For BaS (rock salt), the biaxial strain in the (111) plane that brings the mean nearest-neighbour distance to 3.1879 Å within 0.0020 Å was sought through calculations with PBEsol in Quantum ESPRESSO. No settings other than -1.5, -0.75, 0, +0.75 and +1.5 % can be used in the calculations.

A first run was made at 0 % and gave 3.1706 Å. The result up to this point was too low. This, together with the fact that stretching a crystal usually moves its atoms apart, led to +0.75 % being calculated next, and 3.1789 Å was obtained.

According to a straight line through the two latest results, the target lies at about +1.56 %. At +1.5 %, the nearest possible setting, 3.1872 Å was obtained. The search was concluded at +1.5 %, where 3.1872 Å meets the target, after three runs.